The formation energy of crystals of space group Cmcm: a screening for a specified value

Among 8 crystals of space group Cmcm, a crystal with a formation energy of −0.66 eV/atom, within 0.03 eV/atom, is sought. Candidates are calculated one after another with r2SCAN+D3(BJ), using GPAW.

The volume per atom of each candidate is known from earlier calculations and is listed below.

```
candidate  volume per atom (Å³)
LiBiSCl2                 21.675
NbAgSe2O7                13.775
CuBiSCl2                 21.368
NbCuSe2O7                13.134
NbAuSe2O7                13.888
AgBiSCl2                 23.726
TaSe5                    24.546
TiSe5                    24.075
```

The choice of the next candidate is guided by earlier results for crystals of space group Cmcm, in which a larger volume per atom is mostly accompanied by a higher formation energy.

For AgBiSCl2, the first candidate, the result is −0.81 eV/atom. Because the result lies below the target, the choice falls on a crystal with a larger volume per atom, namely TaSe5 (24.546 Å³). The calculated value is −0.44 eV/atom. A linear estimate through the last two points indicates a volume per atom of about 24.058 Å³ for the target. The remaining candidate nearest to this is TiSe5, at 24.075 Å³, which gives −0.64 eV/atom. With this result inside the tolerance, the search identifies this crystal as the one sought.